In this exercise we ask at which share of S replaced by Se the volume per atom of ZnHgTeS (Cm) reaches 27.44 Å³, within 0.09 Å³. We answer the question with PET-MAD-S 1.6 calculations in UPET 0.3.1. The calculations in this exercise can only be run at the following settings: 0, 25, 50, 75 and 100 %.

We begin with a run at 75 %, which gives 28.38 Å³.

Because the result is too high and a single run says nothing about the direction, we add a run at 25 %. The result is 27.47 Å³. The value 27.47 Å³ at 25 % meets the target, so we stop here, having made two runs.